Target for ZrAs (rock salt): a density of 6.750 g/cm³, within 0.010 g/cm³. I vary the biaxial strain in the (001) plane and calculate each setting with PBE in GPAW. My calculations are restricted to 0, +0.5, +1 and +1.5 %, so the answer has to come from those runs.

First run at 0 %: 6.772 g/cm³.

The value so far is too high. Since stretching a crystal usually lowers its density, I moved to +1 %, which gives 6.658 g/cm³.

Since the target falls between 0 % and +1 %, the next run is at +0.5 %, which gives 6.715 g/cm³.

Neither 0 % nor +0.5 % gets within the tolerance of the target, although 6.750 g/cm³ lies between their results and no setting lies between them. I record 0 % as closest, at 6.772 g/cm³. By linear interpolation, 6.750 g/cm³ would be reached at about +0.19 %.